For ScAuGe (P6_3mc), the mean nearest-neighbour distance should be 2.6713 Å, within 0.0040 Å. Which biaxial strain in the (0001) plane gives this? PET-OMat-S calculations in UPET 0.3.1 are used to find out. We can run the calculation at -4.5, -3, -1.5 and 0 % only.

The first run is at -4.5 %. It gives 2.6130 Å. The value so far is too low. We know that stretching a crystal usually moves its atoms apart. So the next setting is -3 %. It gives 2.6403 Å. A straight line through the last two runs reaches the target at about -1.3 %. The nearest available setting is -1.5 %. It gives 2.6686 Å. This is within the tolerance of the target value. We stop here after three runs.